We sought, among 10 crystals of space group R-3m, a crystal with an elastic constant C13 of 114.68 GPa to within 3.00 GPa. Candidates were calculated one after another with MACE-MPA-0 using MACE 0.3.16. For each candidate, the volume per atom is already available from earlier calculations and is given in the table below.

| candidate | volume per atom (Å³) |
|---|---|
| Sc3In2N5 | 12.05 |
| AgAuPdBi | 19.98 |
| FeCoSi4 | 13.00 |
| ZnNiSe2 | 17.57 |
| CaSnSe2 | 27.88 |
| TiTaGe2 | 17.30 |
| Ti2InFe4As | 13.08 |
| BaMgSe2 | 28.37 |
| Pb2SO | 22.23 |
| CaPd4O8 | 14.31 |

Among crystals of space group R-3m, a larger volume per atom has mostly been found together with a lower elastic constant C13 in earlier results, and the selection of candidates was guided accordingly. We began with CaSnSe2, for which the elastic constant C13 is 37.15 GPa. The value lies below the target. The next candidate, FeCoSi4, has a smaller volume per atom of 13.00 Å³ and gives 113.24 GPa. This agrees with the target of 114.68 GPa within the tolerance, so this crystal is the one sought, identified after two runs.